I am searching for the pressure that brings the minimum direct gap of ZrMoO5 (I4mm) to 2.741 eV, within 0.020 eV. Each run is an HSE06@PBE calculation in GPAW. Geometries: relaxed earlier with PBEsol, then kept fixed for these calculations. I can only run the calculations at 0, 4, 8 and 12 GPa.

Run 1 at 8 GPa: 2.823 eV.

That is too high, and one run does not tell me which way to go, so I made a second run at 4 GPa. It gives 2.727 eV. Close enough to 2.741 eV. Search done.